**Searching crystals of three elements for a given longitudinal speed of sound**

To find a crystal with a longitudinal speed of sound of 8.140 km/s, within 0.200 km/s, candidates from a set of 10 crystals of three elements are calculated one by one. The calculations use PBEsol in the unnamed plane-wave code. The table below lists the mean nearest-neighbour distance of each candidate, taken from earlier calculations.

<table>
<tr><th>candidate</th><th>mean nearest-neighbour distance (Å)</th></tr>
<tr><td>Zr3RuN4 (I4/mmm)</td><td>2.206</td></tr>
<tr><td>TiBiO3 (cubic perovskite)</td><td>2.123</td></tr>
<tr><td>Si3SnO8 (P2)</td><td>1.783</td></tr>
<tr><td>ZrGe2O6 (P-31m)</td><td>1.921</td></tr>
<tr><td>Si4GeC (P3m1)</td><td>2.131</td></tr>
<tr><td>Sc4AlN5 (C2/m)</td><td>2.169</td></tr>
<tr><td>La3ZrO (Pm-3m)</td><td>2.708</td></tr>
<tr><td>AlGa2As3 (I-4m2)</td><td>2.452</td></tr>
<tr><td>Fe2RuSn (F-43m)</td><td>2.620</td></tr>
<tr><td>MgZn3Se4 (P3m1)</td><td>2.453</td></tr>
</table>

Among crystals of three elements, earlier results suggest that the longitudinal speed of sound mostly falls as the mean nearest-neighbour distance rises. The search uses this to choose the next candidate.

Zr3RuN4 is calculated first, with a result of 7.353 km/s. The last result is too low, so a crystal with a smaller mean nearest-neighbour distance is next: TiBiO3, whose mean nearest-neighbour distance is 2.123 Å. It gives 5.526 km/s. TiBiO3 did not follow the rule of thumb: its result lies further from the target. The mean nearest-neighbour distance is therefore not all that matters. The search goes on. To bring the result up, the search picks a crystal with a smaller mean nearest-neighbour distance: Si3SnO8 (1.783 Å). It gives 9.483 km/s. A linear estimate from the last two results places the target near a mean nearest-neighbour distance of 1.898 Å. The closest remaining candidate is ZrGe2O6, at 1.921 Å. It gives 8.073 km/s. It matches the target of 8.140 km/s, so the search ends here.